## Worked exercise: setting the band gap of SiO2 (P6_322) through the biaxial strain in the (10-10) plane

Using PBE in VASP, we searched for the biaxial strain in the (10-10) plane at which the band gap of SiO2 (P6_322) equalled 5.31 eV within 0.01 eV. The available settings were -1.2, 0, +1.2 and +2.4 %, and no calculations were made between or beyond them.

We began at 0 % and obtained 5.44 eV.

As the first value was too high and its trend unknown, a second run was made at +2.4 %, which gave 5.31 eV. This fell within the tolerance, so the search was complete after two runs.